Which of 11 crystals of space group R-3m that contain fluorine has a Young's modulus of 66 GPa, within 2 GPa? Runs with PET-MAD-S 1.6+D3(BJ) in UPET 0.3.1 test one candidate at a time.

Table: formation energy for each candidate, from earlier calculations.

```
candidate   formation energy (eV/atom)
La2SeCl2F2                     -3.4026
NaBiF4                         -2.7432
BaSr3F8                        -4.2882
LiBiF4                         -2.6758
SrPbI2F2                       -2.4689
AgBiF4                         -2.1047
SrCaI2F2                       -3.0456
CaPbF4                         -3.4324
CsYF4                          -4.0107
NaSbF4                         -2.5904
NaYF4                          -4.0001
```

Among crystals of space group R-3m that contain fluorine, a higher formation energy mostly goes with a lower Young's modulus, according to earlier results. We use this to choose the next candidate.

Run 1 is for CaPbF4. It gives 80 GPa. This is too high. The next choice is SrCaI2F2, whose formation energy is higher, at -3.0456 eV/atom. It gives 26 GPa. A straight line through the last two results puts the target at a formation energy of about -3.3321 eV/atom. Closest among those left is La2SeCl2F2 (-3.4026 eV/atom), which gives 65 GPa. It matches 66 GPa within the tolerance. The search ends with this crystal.